Search over share of Zn replaced by Ga for a given lattice parameter a of ZnTe (zinc blende)

At which share of Zn replaced by Ga does the lattice parameter a of ZnTe (zinc blende) come to 6.1307 Å, within 0.0030 Å? Calculations with r2SCAN in the unnamed code are used to answer this. No runs can be made at settings other than 0, 3.7, 6.25 and 12.5 %.

The first run, at 6.25 %, gives 6.1406 Å. The result lies above the target. With only one run the trend is unknown, so 3.7 % is tried next and gives 6.1305 Å.

With this result the target of 6.1307 Å is met within the tolerance, after two runs in total. Interpolated between the runs, the setting for exactly 6.1307 Å is about 3.75 %.